For 9 films that contain magnesium, the surface energy is calculated successively with PBEsol in the unnamed plane-wave code until one is found with a value of 0.948 J/m², within 0.030 J/m².

Previous calculations have established the mean nearest-neighbour distance of each candidate, and these values are summarized in the table.

\begin{tabular}{lrrr}
\hline
candidate & crystal structure & film & mean nearest-neighbour distance (Å) \\
\hline
LiMgAs(100) & P4/nmm & 9.8 Å & 2.55 \\
MgCdO2(10-10) & R-3m & 3.6 Å & 2.08 \\
MgHgTe2(110) & I-42d & 13.7 Å & 2.76 \\
MgSnAs2(11-20) & R3m & 6.4 Å & 2.55 \\
MgZnCdO3(010) & Cm & 5.0 Å & 1.93 \\
MgTaNbO6(100) & P-42\_1m & 9.5 Å & 1.91 \\
Mg2C(111) & antifluorite & 12.5 Å & 2.35 \\
NaMgF3(001) & Pnma & 8.0 Å & 2.01 \\
MgZn2Te3(100) & Imm2 & 10.9 Å & 2.62 \\
\hline
\end{tabular}

Among films that contain magnesium, previous calculations indicate that a larger mean nearest-neighbour distance generally accompanies a lower surface energy. The search is directed accordingly.

For LiMgAs(100), the first candidate, the surface energy is found to be 0.907 J/m².

Because this value is below the target, the next calculation concerns Mg2C(111), whose mean nearest-neighbour distance is smaller, at 2.35 Å. It returns 0.959 J/m².

The result matches the target of 0.948 J/m², so this crystal is the one sought, found after two runs.